We look for the biaxial strain in the (001) plane that brings the strain normal to the plane of Fe5Ni4Pt3 (Pm) to -1.696 %, with a tolerance of 0.200 %, using PBEsol calculations in the unnamed code. The set of available settings is limited to -2.4, -1.2, +1.2 and +2.4 %.

We start at -1.2 %, which gives 1.011 %. The value so far is too high. Since a crystal that is stretched in a plane usually gets thinner across it, the next setting should be +2.4 %, which gives -1.677 %. This meets the target: at +2.4 %, the result is -1.677 %. The search took two runs.